# Identification of a crystal with a given density among crystals of four elements

This section searches 12 crystals of four elements for a density of 7.956 g/cm³ within 0.300 g/cm³, calculating one candidate at a time with r2SCAN in the unnamed plane-wave code.

The candidates are listed below with their mean atomic mass, which is known beforehand.

| candidate | structure | mean atomic mass (u) |
|---|---|---|
| In3Cu2Ag2Sn | Pmm2 | 101 |
| CsKSn4Cl10 | I422 | 63 |
| Sc6Cr2CN | Fm-3m | 40 |
| Ru2SnPbO6 | P4/mmm | 62 |
| In2Ni2SnSb | P-4m2 | 98 |
| CuAg3SO | R3m | 73 |
| YSc2In2N5 | R3m | 48 |
| Hf4BiAsP2 | P-6m2 | 132 |
| MnNi4Pd2Pt | P4mm | 87 |
| Na2La2Si3O10 | I4/mmm | 33 |
| Mg3ZnCd2Te6 | P31m | 94 |
| CoNiRu2Si8 | R3m | 45 |

Within crystals of four elements, those with a higher mean atomic mass have in earlier results mostly shown a higher density. The next candidate is chosen with this in mind.

Starting with CoNiRu2Si8, one obtains 5.480 g/cm³. The value lies below the target. Choosing a higher mean atomic mass, the next candidate is CsKSn4Cl10 at 63 u, giving 3.453 g/cm³. Against the expected tendency, CsKSn4Cl10 lies further from the target than the previous candidate. The mean atomic mass is thus not the only factor, and the search goes on. Being below the target, the result points to a crystal with a higher mean atomic mass. For In3Cu2Ag2Sn, with 101 u, the calculation gives 8.592 g/cm³. Since the value is too high, the search moves to a lower mean atomic mass and takes Mg3ZnCd2Te6 (94 u), which yields 4.683 g/cm³. A straight line through the two latest results reaches the target at a mean atomic mass near 100 u. With 98 u, In2Ni2SnSb is the nearest remaining candidate and gives 8.161 g/cm³. Since this crystal matches the target of 7.956 g/cm³, the search concludes with it.